This search looks for the biaxial strain in the (0001) plane that brings the maximum atomic spin moment of MnFe2Ni9 (P-3m1) to 3.191 μB (tolerance 0.005 μB). Calculations use PBEsol in VASP. The available settings are limited to -1.5, -0.75, 0, +0.75 and +1.5 %, and the answer must be sought among these.

At 0 % the first run comes out at 3.168 μB.

That falls short, but one run isn't enough to pick a direction. At +1.5 % we get 3.221 μB.

Drawing a straight line through the last two points puts the target near +0.65 %. So next is +0.75 %: 3.194 μB.

Close enough to 3.191 μB, so we're done.

The table below collects the runs above, oldest first.

| strain (%) | max. spin moment of an atom (μB) |
|---|---|
| 0 | 3.168 |
| 1.5 | 3.221 |
| 0.75 | 3.194 |